Share of Zn replaced by Hg and the Poisson's ratio of ZnS (zinc blende): locating a target value

Exercise: at which share of Zn replaced by Hg does the Poisson's ratio of ZnS (zinc blende) reach 0.354, within 0.003? We answer this with calculations using PBEsol in VASP 6.6.1. The allowed settings are 0, 25, 50, 75 and 100 %. We cannot run a calculation at any other setting.

Start with 50 %. The calculation returns 0.348.

Too low. With one point we cannot tell which way to move. So we try 100 %. The result is 0.378.

The target lies between the results at 50 % and 100 %. So the next run is at 75 %, between the two. It gives 0.365.

No setting meets the tolerance. The target 0.354 falls between the results for 50 % and 75 %, which are neighbouring settings. The closer of the two is 50 %. It gives 0.348. A linear estimate puts the target at about 59 %.